# Tuning the volume per atom of SrTi2PbO6 (P4/mmm) by pressure

The study seeks the pressure at which SrTi2PbO6 (P4/mmm) has a volume per atom of 11.909 Å³, within 0.020 Å³. We run r2SCAN in VASP to find it. Runs are available at 0, 2, 4 and 6 GPa and at no other setting.

We start at 0 GPa and obtain 12.108 Å³. The value so far is too high. Since pressure lowers the volume per atom, the search moves to 4 GPa, which gives 11.867 Å³.

With the target between the values at 0 GPa and 4 GPa, we try 2 GPa, between the two, and get 11.984 Å³. The search ends without a suitable setting. The target of 11.909 Å³ lies between the results for 2 GPa and 4 GPa, which are neighbours, but neither falls within the tolerance. The closest is 4 GPa, with 11.867 Å³, and a straight line between the two results reaches the target at about 3.3 GPa.